Biaxial strain in the (001) plane required for a target mean nearest-neighbour distance in ZrO2 (I4_1/amd)

The biaxial strain in the (001) plane at which the mean nearest-neighbour distance of ZrO2 (I4_1/amd) reaches 2.1089 Å, within 0.0030 Å, is sought by calculations with PBEsol in Quantum ESPRESSO. No settings other than -1.5, 0, +1.5 and +3 % can be used for runs.

A first run is made at 0 % and gives 2.0657 Å. The value obtained so far is too low. Since stretching a crystal usually moves its atoms apart, +1.5 % was run next, and 2.0864 Å was obtained. The last two runs, joined by a straight line, point to about +3.1 %. The nearest setting that can be used is +3 %, where 2.1087 Å is found. The result is close enough to 2.1089 Å, so the search is ended. In total, three runs were made.